**A search over the pressure for a wanted mean nearest-neighbour distance of Ti2AlCu (Pmmm)**

For Ti2AlCu (Pmmm), the pressure is to be found at which the mean nearest-neighbour distance comes to 2.5604 Å ± 0.0040 Å. Each setting is calculated with r2SCAN in VASP. The possible settings for a run are limited to 0, 4, 8, 12 and 16 GPa, so the answer has to be found among these values.

A first calculation at 0 GPa returns 2.5873 Å.

The value so far is too high. Since pressure usually brings the atoms closer together, the next run moves to 4 GPa, which gives 2.5606 Å. The deviation from the target is now within the tolerance. The search therefore ends after two runs.